We searched 10 crystals that contain aluminium for one with a mean nearest-neighbour distance of 2.7132 Å, within 0.0300 Å. Each candidate was calculated in turn with vdW-DF-C09 in SIESTA.

The table lists the mean atomic mass of each candidate, which was already known.

```
candidate            mean atomic mass (u)
La2Al4Ni3Ag3 (Amm2)                 73.79
AlInTe2 (P-6m2)                     99.25
AlGa2P3 (Imm2)                      43.23
Al2Se3 (P-3m1)                      58.18
MgAlGaO4 (R3m)                      26.43
Al2Cu (P4/mmm)                      39.17
TaAl3 (I4/mmm)                      65.47
Al3RhIr2 (P4/mmm)                   94.72
LuAlO3 (R3c)                        49.99
Al2CuAsSe2 (I-4m2)                  58.40
```

Among crystals that contain aluminium, a higher mean atomic mass mostly goes with a larger mean nearest-neighbour distance, according to earlier results. This trend guided the search.

1. Al2CuAsSe2 was calculated first. It gives 2.4382 Å.
2. The result falls short of the target. Al3RhIr2, with its higher mean atomic mass of 94.72 u, gives 2.5927 Å.
3. To raise the result, we chose AlInTe2, whose mean atomic mass is higher (99.25 u). This gives 2.7311 Å.

It is therefore the crystal we were looking for. The search took three runs.